Among 10 crystals that contain aluminium, we look for an effective hole mass of 0.49 mₑ, within 0.03 mₑ. Calculations with PBE in VASP test the candidates one after another. Each crystal structure was first relaxed with PBEsol, then used in these calculations. From earlier calculations, we already have the minimum direct gap for each candidate:

```
candidate,minimum direct gap (eV)
Al3GaIn2P6 (P-4m2),1.65
MgZrAl2O6 (P4/mmm),2.69
Al4GaSbAs4 (R3m),0.70
Al5B3N8 (Pm),3.86
Sc2AlInN4 (Pmmm),0.86
Al3InN4 (P3m1),1.42
Ba4AlGa3Si4H4 (P3m1),1.02
TaAlPb2O6 (P4/mmm),1.51
ScAl2InN4 (P3m1),1.60
YAl2N3 (Cmc2_1),2.46
```

Among crystals that contain aluminium, a larger minimum direct gap mostly goes with a larger effective hole mass. Earlier results show this. We use it to pick the next candidate.

1. For Sc2AlInN4, the first candidate, the calculation gives 0.38 mₑ.
2. Below target, so the search turns to a larger minimum direct gap. Ba4AlGa3Si4H4 has 1.02 eV and gives 0.49 mₑ.

This is within the tolerance. It is the crystal we were looking for.